V2CoNiSi2 (P-4m2), in-plane stress. Want -2.51 GPa, within 0.30 GPa. Will scan biaxial strain in the (001) plane. MACE-MPA-0 calculations in MACE 0.3.16. We can compute at -1, -0.5, +0.5 and +1 % and at no other settings.

At -0.5 % the value is -1.26 GPa. -1 % is next, because more stretching needs more tensile stress and the value so far is too high. It gives -2.53 GPa. This meets the target of -2.51 GPa. Done after two runs. Interpolating between runs, exactly -2.51 GPa would come at about -0.992 %.